Finding the biaxial strain in the (001) plane that gives Mg2Si (antifluorite) a chosen maximum zone-centre phonon frequency without LO shift

At which biaxial strain in the (001) plane does the maximum zone-centre phonon frequency without LO shift of Mg2Si (antifluorite) come to 294 cm⁻¹, within 1 cm⁻¹? The following runs with PBEsol in Quantum ESPRESSO 7.5 settle this. In this workflow the setting can take the values -2.25, -1.5, -0.75 and 0 % and nothing in between.

A first run at 0 % yields 281 cm⁻¹. With the first result too low and the first setting already at the edge of the range, there is only one direction left to search. Running -1.5 % next gives 293 cm⁻¹. This meets the target within the tolerance, and the search is complete after two runs.